For Ti3SbO2 (P-3m1), the pressure is sought at which the mean nearest-neighbour distance comes to 2.222 Å (within 0.002 Å). Calculations with r2SCAN+SOC in the unnamed code were used for this. Calculations can be carried out at 0, 3, 6, 9 and 12 GPa only.

A first calculation was made at 3 GPa, giving 2.252 Å. The value so far is too high. Since pressure usually brings the atoms closer together, the next run uses 6 GPa, which gives 2.241 Å. A linear estimate from the last two runs puts the target at about 11.2 GPa. The closest setting available, 12 GPa, was used and gives 2.221 Å. This falls within the tolerance, so the search is complete after three runs.